### Searching among crystals that contain molybdenum for a target effective electron mass

The aim is to find which of 9 crystals that contain molybdenum has an effective electron mass of 0.659 mₑ within 0.040 mₑ. Calculations with vdW-DF-C09 in SIESTA 5.4.2 treat the candidates one after the other. The following table collects the minimum direct gap of each candidate as obtained in earlier calculations.

```
candidate          minimum direct gap (eV)
MoS2 (P6_3/mmc)                      1.719
La2MoO6 (P-31m)                      1.607
MoSeS (P-6m2)                        0.963
Tl2MoO6 (P-31m)                      0.932
WMoO6 (Amm2)                         1.132
HfCdMoO6 (P312)                      2.255
Al2MoO6 (P-31m)                      2.087
CdMoSiO6 (P312)                      2.032
Mo2Te3Se (Pmn2_1)                    0.810
```

The choice follows a trend from earlier results: among crystals that contain molybdenum, a larger minimum direct gap mostly comes with a larger effective electron mass. Our first calculation, for Al2MoO6, gives 1.661 mₑ. Since the result is too high, the next candidate has a smaller minimum direct gap. Mo2Te3Se (0.810 eV) gives 0.510 mₑ. A straight line through the last two results puts the target at a minimum direct gap of about 0.975 eV. Of the remaining candidates, MoSeS comes closest (0.963 eV) and gives 0.651 mₑ. This makes it the crystal sought, and the search stops here.